## Target volume per atom: a search across crystals of space group Fmmm

The aim of this search is a volume per atom of 14.62 Å³ within 0.40 Å³ among 9 crystals of space group Fmmm. The volume per atom of each candidate was calculated individually with LDA in VASP. Each candidate's mean atomic mass is known in advance, as shown in the table below.

```
candidate  mean atomic mass (u)
I                        126.90
Sn                       118.71
H                          1.01
B                         10.81
Si                        28.09
Nb2Ru                     95.63
Hg                       200.59
Li5Pb3                    82.04
HBr                       40.46
```

In earlier results for crystals of space group Fmmm, the ones whose mean atomic mass is higher mostly have a volume per atom that is larger. This trend, which I apply only within crystals of space group Fmmm, guided the choice.

For the first candidate, Sn, the calculation gives 25.49 Å³.

To bring the result down, I turned to Si, which has a lower mean atomic mass of 28.09 u. Its result is 14.77 Å³.

With this result, the crystal meets the target value 14.62 Å³, and no further candidates were needed.